Calculations with PBEsol in VASP were used to find at which biaxial strain in the (0001) plane the volume per atom of Li2TaNbO6 (R-3) came to 10.979 Å³, within 0.030 Å³. Only the settings 0, +1.5, +3 and +4.5 % were open to calculation.

At +4.5 %, the starting point, the result was 11.198 Å³.
It was known that stretching a crystal usually gives it more volume. As the value was too high, +3 % was chosen next, and it gave 10.986 Å³.
The target of 10.979 Å³ was thereby met within the tolerance, and the search ended after two runs.